Which share of V replaced by Nb brings the mean nearest-neighbour distance of VB2 (P6/mmm) to 1.9171 Å, within 0.0050 Å, was established by successive r2SCAN calculations with VASP. Only the settings 0, 33.3, 66.7 and 100 % can be examined, as the runs are restricted to these values.

The value obtained at 66.7 %, the starting point, is 1.9612 Å.

The result lies above the target. To find out which way to go, a further run at 33.3 % was performed, which gives 1.9389 Å.

From the last two runs, a linear estimate puts the target at roughly 1 %. The closest setting that can be used is 0 %, where the value is 1.9137 Å.

This lies within the tolerance, and the search ended there.